The question was at which strain along [010] under uniaxial stress the volume per atom of In8Te6SeS (Cmm2) reached 32.9 Å³, within 0.1 Å³. It was answered with PBE calculations in VASP 6.6.1. Runs were available for -1.5, 0, +1.5 and +3 %, and only for these.

At 0 %, the starting point, the result was 32.6 Å³. +1.5 % was run next and gave 32.9 Å³. It lay on the side indicated by physics, since stretching a crystal usually gives it more volume and the value so far had been too low. The result lay within the tolerance of the target, so no further runs were made.